Target: a minimum direct gap of 2.480 eV for Na2S (antifluorite), within 0.007 eV. Calculations with PBE+D3(BJ) in CP2K 2026.2 search over biaxial strain in the (001) plane. Runs can be made at -0.5, 0, +0.5 and +1 % and at no other settings.

At 0 %, the result is 2.533 eV. This is above the target. To find the direction, a second run follows at +0.5 %, giving 2.499 eV. On a straight line through the last two points, the target lies at about +0.78 %. A run at the nearest setting, +1 %, gives 2.464 eV. Between the neighbouring settings +0.5 % and +1 % the result passes 2.480 eV, yet neither result is within tolerance. Closest: +1 %, with 2.464 eV. Interpolating linearly gives about +0.77 %.